The question addressed is at which share of S replaced by Te the lattice parameter a of ZrHf3Se3S5 (Cm) reaches 24.957 Å, within 0.100 Å. This is answered by r2SCAN+D3(BJ) calculations in the unnamed plane-wave code. Calculations can be carried out only at the following settings: 0, 20, 60, 80 and 100 %.

A first run was made at 60 %, giving 27.028 Å. This value is too high, and from a single run the direction of the correction cannot be told, so a second run was made at 20 %. It gave 25.835 Å. Since the last step moved in the right direction but fell short, a run further on, at 0 %, was made and gave 24.929 Å. The result lies within the tolerance of the target, and no further runs are made. In total, three runs were required. The setting that would give exactly 24.957 Å is estimated at about 0.6 % by interpolation between the runs.